## Which of the crystals that contain tellurium meets a set minimum direct gap

The target was a minimum direct gap of 0.865 eV, within 0.050 eV, among 10 crystals that contain tellurium. Calculations used WC in FLEUR, one candidate at a time. The crystal structures had been relaxed with PBEsol before these calculations. For all candidates, the mean atomic mass was known beforehand:

| candidate | mean atomic mass (u) |
|---|---|
| Sc4Te3Se3 (C2) | 80.0 |
| AlAgTe2 (I-42d) | 97.5 |
| Li2Te (antifluorite) | 47.2 |
| Zn2TeSe (P-4m2) | 84.3 |
| KAlTe2 (I4/mcm) | 80.3 |
| AlCd2AuTe4 (I-42m) | 119.9 |
| NbCu3Te3Se (R3m) | 93.2 |
| YAgTe2 (P-42_1m) | 113.0 |
| Bi4Te3Se3 (C2) | 145.6 |
| Ba2ZnTeO6 (Fm-3m) | 56.4 |

The choice of candidates followed a trend seen in earlier results for crystals that contain tellurium: where the mean atomic mass was higher, the minimum direct gap was mostly smaller.

1. The search began with Bi4Te3Se3, which gave 0.493 eV.
2. The result lay below the target. The next candidate, AlCd2AuTe4, had a lower mean atomic mass (119.9 u) and gave 0.359 eV.
3. With AlCd2AuTe4 the result moved away from the target, contrary to the rule of thumb. More than the mean atomic mass was involved, so the search went on. Since the value fell short of the target, AlAgTe2 was chosen for its lower mean atomic mass of 97.5 u. Its result was 1.067 eV.
4. The last two results, joined by a straight line, pointed to a mean atomic mass of about 103.9 u. Among the remaining crystals, YAgTe2 was closest at 113.0 u, giving 0.840 eV.

This was the crystal sought, and the search for 0.865 eV ended after four runs.